Finding a wanted formation energy among crystals that contain strontium

Here we go through 11 crystals that contain strontium, calculating the formation energy of one at a time with revPBE in SIESTA 5.4.2, until one reaches -1.113 eV/atom within 0.070 eV/atom. Earlier calculations give the mean nearest-neighbour distance for every candidate, as listed here.

```
candidate,mean nearest-neighbour distance (Å)
Sr2VO4 (I4/mmm),2.13
SrO2 (I4_1/amd),2.16
Ba3Sr3Pb2S2 (P-4m2),3.17
BaSrTi2O6 (R3m),2.05
Sr2ZrHfN4 (C2/m),2.38
SrAg4Bi2 (R-3m),3.06
BaSrO2 (P4/mmm),2.73
Sr2ZrSnO6 (P4/mmm),2.25
Sr2MnCoO5 (P4/mmm),2.08
SrNiSO (Pmmm),2.29
SrTaZnO4 (I4mm),2.05
```

For crystals that contain strontium, earlier results suggest that the mean nearest-neighbour distance and the formation energy tend to rise together. That helps in choosing which candidate to try. The search begins with SrTaZnO4. Its calculated formation energy is -2.263 eV/atom. We need a higher value, so we choose BaSrO2 with its larger mean nearest-neighbour distance of 2.73 Å. It gives -2.613 eV/atom. With BaSrO2, we moved away from the target, which the rule of thumb did not predict. The mean nearest-neighbour distance alone does not decide the outcome. The search continues. Since the value is too low, we move to Ba3Sr3Pb2S2, which has a larger mean nearest-neighbour distance (3.17 Å). The result is -1.114 eV/atom. This is the crystal we were after, which ends the search after three runs.